**Screening crystals of three elements for a given Debye temperature**

This brief looks among 9 crystals of three elements for one with a Debye temperature of 610 K, with a tolerance of 20 K. Runs use RPBE in VASP, one candidate at a time.

For each candidate, the volume per atom is already known from earlier calculations:

| candidate | structure | volume per atom (Å³) |
|---|---|---|
| Sc3AlN4 | Pm-3m | 11.146 |
| TiSnO4 | Cmmm | 11.928 |
| WPN | P3m1 | 12.628 |
| Al2RhIr | P4/mmm | 13.835 |
| Al3As2P | I-4m2 | 23.065 |
| Sc2TeO2 | I4/mmm | 17.029 |
| NaLaO2 | I4_1/amd | 17.162 |
| ScAl3N4 | Pm-3m | 9.552 |
| Al4AsP3 | P-43m | 21.897 |

I rely on a trend from earlier results for crystals of three elements: those whose volume per atom is larger mostly have a Debye temperature that is lower.

The first candidate is WPN, and its Debye temperature comes out as 532 K. That is too low, so I turn to a crystal with a smaller volume per atom: Sc3AlN4, at 11.146 Å³. It gives 893 K. Drawing a straight line through the last two points, I expect the target at a volume per atom of roughly 12.308 Å³. I pick TiSnO4 (11.928 Å³) and get 605 K. This is the crystal I was looking for, so the search ends here.